The maximum zone-centre vibration frequency of ThN (rock salt) is to be brought to 455.8 cm⁻¹, within 5.0 cm⁻¹, by choosing the share of Th replaced by Y. Each run is an r2SCAN calculation in the unnamed code. Only 0, 25, 50, 75 and 100 % may be used as settings for the runs.

The first run, at 0 %, gives 356.2 cm⁻¹. Since the first run was already at an end of the range and came out too low, all remaining settings lie on one side. 50 % is next and gives 368.5 cm⁻¹.

Continuing in the same direction, at 100 % the result is 455.3 cm⁻¹. This is within the tolerance of the target, so the search ends here.